Screening crystals that contain selenium for a given maximum zone-centre phonon frequency without LO shift

Which of these 12 crystals that contain selenium has a maximum zone-centre phonon frequency without LO shift of 336 cm⁻¹, within 10 cm⁻¹? To find out, we calculate the maximum zone-centre phonon frequency without LO shift candidate by candidate, with HSE06+D3 in VASP 6.6.1.

Earlier calculations provide the mean nearest-neighbour distance of every candidate, which we collect here.

| candidate | mean nearest-neighbour distance (Å) |
|---|---|
| Mg2Al2Se5 (P-3m1) | 2.4510 |
| H2SeC4N (P2_1/c) | 1.2806 |
| MoSe2 (P6_3/mmc) | 2.5057 |
| MgGa2Se4 (R-3m) | 2.4067 |
| SnSe2 (CdI2 type) | 2.6990 |
| In2TeSe (P-6m2) | 2.7356 |
| InSe (P-6m2) | 2.6396 |
| GaSe (P6_3/mmc) | 2.4526 |
| Zr3SeS5 (R3) | 2.5682 |
| Sb2Se3 (Pnma) | 2.6234 |
| Zn2Al2Se5 (P-3m1) | 2.4344 |
| MgAl2Se4 (R-3m) | 2.3867 |

To choose among the candidates, we use a trend seen in earlier results for crystals that contain selenium: those with a larger mean nearest-neighbour distance mostly show a lower maximum zone-centre phonon frequency without LO shift. For Mg2Al2Se5, the first crystal we calculate, the maximum zone-centre phonon frequency without LO shift is 486 cm⁻¹. The result is above the target. We therefore choose a candidate with a larger mean nearest-neighbour distance, namely MoSe2 at 2.5057 Å, and obtain 373 cm⁻¹. Since the value is too high, the next candidate should have a larger mean nearest-neighbour distance. We take Zr3SeS5, with 2.5682 Å, which gives 334 cm⁻¹. With this, the target of 336 cm⁻¹ is met, and the search among the crystals ends.